Which of the films with (0001) faces has the wanted ionisation energy?

Which of 12 films with (0001) faces has an ionisation energy of 5.952 eV, within 0.100 eV? We calculate the ionisation energy with PBEsol in Quantum ESPRESSO, one candidate at a time. The structures used here come from an earlier relaxation with PBE, not with the method of the present calculations. We start from the band gap of each candidate, which earlier calculations have already provided:

| candidate | crystal structure | film | band gap (eV) |
|---|---|---|---|
| Ge3N4(0001) | – | 8 Å, N at the surface | 0.7 |
| SnO2(0001) | P3_121 | 12.8 Å | 1.4 |
| Ge15As2N18(0001) | – | 8 Å, As at the surface | 0.9 |
| K3P(0001) | P6_3/mmc | 15.2 Å | 0.2 |
| MgO(0001) | P6_3/mmc | 8.5 Å | 3.3 |
| Si(0001) | P6_3/mmc | 19.1 Å, H-capped | 0.5 |
| Ge15Sb2N18(0001) | – | 8 Å, Sb at the surface | 0.7 |
| Ge15P2N18(0001) | – | 8 Å, P at the surface | 0.9 |
| In2O3(0001) | R-3c | 9.8 Å | 1.3 |
| MgSiO3(0001) | R-3 | 9.1 Å | 4.1 |
| Si3N4(0001) | P6_3/m | 7.3 Å | 1.9 |
| Al2O3(0001) | R-3c | 6.6 Å | 4.9 |

Among films with (0001) faces, earlier results suggest that the ionisation energy is mostly higher when the band gap is larger. The search makes use of this trend.

First, we calculate In2O3(0001). The result is 6.482 eV. Too high. The next choice is Ge3N4(0001), with a smaller band gap of 0.7 eV, and it yields 5.972 eV. This crystal is the one we were looking for, so the search ends after two runs.